### The volume per atom of AlBN2 (P3m1) as a function of the biaxial strain in the (0001) plane

In this section I look for the biaxial strain in the (0001) plane that brings the volume per atom of AlBN2 (P3m1) to 7.86 Å³, within 0.02 Å³, with calculations done in SevenNet at the SevenNet-l3i5 level. Only the settings -3.6, -2.4, -1.2 and 0 % were available for the runs.

The first run, at 0 %, gives 8.35 Å³.

Physics gives a clear hint here: stretching a crystal usually gives it more volume. With the value too high, the next setting to try was -1.2 %, and it produced 8.19 Å³.

A linear estimate from the last two runs puts the target near -3.7 %, so I chose the nearest available setting, -3.6 %, where the result is 7.87 Å³.

This meets the target of 7.86 Å³ within the tolerance, which brought the search to an end.

For reference, every run from this search is collected in the following table, in the order they were made.

| strain (%) | volume per atom (Å³) |
|---|---|
| 0 | 8.35 |
| -1.2 | 8.19 |
| -3.6 | 7.87 |